**Finding the biaxial strain in the (10-10) plane that gives AlN (wurtzite) its target density**

Goal: find the biaxial strain in the (10-10) plane at which the density of AlN (wurtzite) reaches 3.350 g/cm³, within 0.008 g/cm³. We run PBEsol calculations in Quantum ESPRESSO 7.5. The setup allows runs at -3.6, -2.4, -1.2 and 0 % and at no other settings.

The run at 0 % gives 3.247 g/cm³.
The current value is too low. Because stretching a crystal usually lowers its density, the search continues with -1.2 % and gets 3.301 g/cm³.
We fit a straight line to the last two runs, which hits the target near -2.3 %. The run at -2.4 %, closest to that, gives 3.354 g/cm³.
The result falls within the tolerance, and the search ends.

The following table collects the runs above in chronological order.

| strain (%) | density (g/cm³) |
|---|---|
| 0 | 3.247 |
| -1.2 | 3.301 |
| -2.4 | 3.354 |